**Which share of Ta replaced by Nb gives TaB (rock salt) the volume per atom we want**

For TaB (rock salt), I look for the share of Ta replaced by Nb at which the volume per atom comes to 12.083 Å³, within 0.010 Å³, using r2SCAN in the unnamed plane-wave code. Keep in mind that the setup allows 0, 25, 50, 75 and 100 % and nothing else.

The first result, at 75 %, is 12.185 Å³. Too high so far, and one point does not show which way to move. A second run at 25 % gives 12.083 Å³. This lies within the tolerance, so I stop the search.